**Selecting from films that contain mercury by surface energy**

Question: which of 13 films that contain mercury has a surface energy of 0.342 J/m², within 0.010 J/m²? The surface energy is calculated for one candidate at a time with MACE-MPA-0+D3(BJ) in MACE 0.3.16. Earlier calculations give the following mean nearest-neighbour distance for the candidates.

| candidate | crystal structure | film | mean nearest-neighbour distance (Å) |
|---|---|---|---|
| ZnHgS2(11-20) | R3m | 5.9 Å | 2.36 |
| BaHgO2(11-20) | R-3m | 8.4 Å | 2.14 |
| MgHgO2(11-20) | P3m1 | 6.7 Å | 2.01 |
| K2HgO2(100) | I4/mmm | 7.8 Å | 2.21 |
| CdHgTeSe(11-20) | R3m | 6.8 Å | 2.68 |
| HgS(110) | zinc blende | 22.9 Å | 2.54 |
| Hg5SeS4(100) | I-4m2 | 8.4 Å | 2.53 |
| Cd3Hg2SeS4(11-20) | R3m | 4.2 Å | 2.50 |
| ZnHg4Te5(100) | I-4m2 | 7.0 Å | 2.75 |
| HgCdSe2(11-20) | P3m1 | 8.8 Å | 2.63 |
| CdHgSeS(11-20) | R3m | 6.4 Å | 2.55 |
| ZnHgSeS(11-20) | P3m1 | 6.2 Å | 2.39 |
| Cd4HgTe5(100) | Imm2 | 9.4 Å | 2.80 |

Among films that contain mercury, those with a larger mean nearest-neighbour distance have mostly had a lower surface energy in earlier results. The choice follows this trend.

Starting with ZnHgS2(11-20), the surface energy comes out as 0.478 J/m².

Since the value is above the target, CdHgTeSe(11-20) follows, with its larger mean nearest-neighbour distance of 2.68 Å. It gives 0.323 J/m².

Linear estimate from the last two results: mean nearest-neighbour distance about 2.64 Å. Closest remaining candidate HgCdSe2(11-20) (2.63 Å) gives 0.333 J/m².

This crystal is the one sought. Search complete.